The question is at which biaxial strain in its plane the mean nearest-neighbour distance of BiSbSe3 (single layer) comes to 2.8648 Å, within 0.0020 Å. The runs use PBEsol in VASP. Runs are possible only at 0, +1, +2 and +4 %.

First run at 0 %. Result: 2.8465 Å. The value is too low. We know that stretching a crystal usually moves its atoms apart. So we move to +2 %. The result is 2.8643 Å. This lies within the tolerance. The search is complete after two runs.